# Search for the thickness of a film with (001) faces that sets the band gap of MgO (rock salt)

This section searches for the thickness of a film with (001) faces that gives MgO (rock salt) a band gap of 5.12 eV, with a tolerance of 0.01 eV. All runs use HSE06@PBE, as implemented in GPAW. The structures used here had been relaxed with PBE in a previous step. The available settings are limited to 4.3, 8.5, 12.8 and 17 Å.

At 8.5 Å, the first run yields 5.05 eV. Being below the target, this result alone does not show which way to move. A run at 17 Å gives 5.15 eV.

The target lies between the results at 8.5 Å and 17 Å, so the next run is at 12.8 Å, between the two. It gives 5.12 eV. This run is within the tolerance, and the search concludes after three runs.

The table below lists all runs described above, in the order in which they were performed.

```
thickness (Å)	band gap (eV)
8.5	5.05
17	5.15
12.8	5.12
```